Which of the crystals that contain zirconium has the wanted maximum zone-centre phonon frequency without LO shift

Among 10 crystals that contain zirconium, which one has a maximum zone-centre phonon frequency without LO shift of 208 cm⁻¹ (within 9 cm⁻¹)? We compute candidates singly with PET-OMat-S in UPET.

The candidates and their known mean atomic masses:

\begin{tabular}{lrr}
\hline
candidate & structure & mean atomic mass (u) \\
\hline
ZrHfTi4N6 & P3m1 & 45.44 \\
ZrSiGe3SnN8 & Pm & 40.57 \\
ZrNb4C2N3 & P-6m2 & 52.89 \\
Zr3VC4 & Pm-3m & 46.58 \\
ZrTiSi2 & Pmn2\_1 & 48.82 \\
ZrTiMo2N4 & Pmm2 & 48.38 \\
ZrTaSi4 & F222 & 64.09 \\
Zr2MoN3 & P-3m1 & 53.40 \\
ZrInNiAu & P4mm & 115.43 \\
ZrHf3Ti2N6 & C2/m & 67.21 \\
\hline
\end{tabular}

We let earlier results guide the choice: for crystals that contain zirconium, the maximum zone-centre phonon frequency without LO shift is mostly lower where the mean atomic mass is higher.

We start with ZrHf3Ti2N6, which gives 555 cm⁻¹. That is too high, so we take a crystal with a higher mean atomic mass: ZrInNiAu, with 115.43 u. It gives 203 cm⁻¹. With this the target 208 cm⁻¹ is reached, and this crystal is our answer. The search uses two runs.